### Solution: the pressure needed for a given change in volume per atom of GaAl3N4 (P-4m2)

At which pressure does the change in volume per atom of GaAl3N4 (P-4m2) reach −7.685 %, within 0.300 %? Calculations with r2SCAN in VASP answer this. We are restricted to runs at 5, 10, 15 and 20 GPa.

The search begins with a run at 15 GPa, which gives −6.167 %. The value lies above the target, but from one run we cannot tell which way to move. A run at 10 GPa gives −4.315 %. A linear estimate based on the last two runs gives about 19.1 GPa. Running at the nearest setting, 20 GPa, yields −7.862 %. This is within the tolerance of the target, so the search ends here.